This entry searches 12 crystals of two elements for a minimum direct gap of 0.8 eV within 0.1 eV, calculating one candidate at a time by r2SCAN+D3(BJ) in GPAW. Before these calculations I relaxed the crystal structures with a different method, PBE+D3(BJ).

Known beforehand is the mean atomic mass of each candidate. It is listed here.

| candidate | mean atomic mass (u) |
|---|---|
| SnS2 (CdI2 type) | 60.94 |
| Sb2S3 (R-3m) | 67.94 |
| GeO2 (P-3m1) | 34.88 |
| SiC (P6_3mc) | 20.05 |
| InTe (P-6m2) | 121.21 |
| Bi2S3 (R-3m) | 102.83 |
| SeS (C2) | 55.52 |
| BeI2 (Ibam) | 87.60 |
| BiI (C2/m) | 167.94 |
| GaN (zinc blende) | 41.87 |
| ZnSe2 (Pa-3) | 74.44 |
| InS (R3m) | 73.44 |

The choice is guided by a trend seen earlier for crystals of two elements. Where the mean atomic mass is higher, the minimum direct gap is mostly smaller.

1. A first calculation, for BeI2, gives a minimum direct gap of 4.4 eV.
2. Since the result lies above the target, I choose a candidate with a higher mean atomic mass. It is BiI (167.94 u), and the result is 0.8 eV.

This crystal fits 0.8 eV, and it ends the search after two runs.